**Screening crystals that contain tungsten for a target value of the density**

Among 8 crystals that contain tungsten, one is sought whose density equals 10.214 g/cm³ within 0.400 g/cm³. The candidates are calculated one after the other with SevenNet-0 in SevenNet 0.13.0. The following table gives the mean atomic mass of all candidates, as known beforehand.

| candidate | structure | mean atomic mass (u) |
|---|---|---|
| ZrWO5 | Amm2 | 50.7 |
| IrWO4 | I4_1md | 73.3 |
| W2Mo3 | C2/m | 131.1 |
| AlWS4 | C2/m | 56.5 |
| TaW2C3 | P-6m2 | 97.4 |
| Ti4W2CN | P-3m1 | 73.1 |
| Mg2CdWO6 | Imm2 | 44.1 |
| HfWSi2 | Pmc2_1 | 104.6 |

Earlier results for crystals that contain tungsten show that those with a higher mean atomic mass mostly have a higher density. This guides the choice of candidates.

The first crystal calculated is AlWS4, with a result of 4.724 g/cm³. As the value falls short of the target, the next candidate should have a higher mean atomic mass. This is TaW2C3, at 97.4 u, which gives 14.741 g/cm³. The last two results suggest, by a linear estimate, a mean atomic mass of about 78.9 u. IrWO4 is closest among those left, at 73.3 u. It yields 10.463 g/cm³. As this agrees with the target value of 10.214 g/cm³ within the tolerance, this crystal is the one sought.